We search for the pressure that brings the density of NbN (NiAs type) to 8.308 g/cm³, with a tolerance of 0.020 g/cm³. Each run uses RPBE in VASP. The calculations can be set up for the following settings and no others: 0, 4, 8 and 12 GPa.

At 8 GPa, the first calculation yields 8.210 g/cm³.

The value so far is too low. Since pressure raises the density, the next run uses 12 GPa. It gives 8.306 g/cm³. This falls within the tolerance. The search is complete after two runs.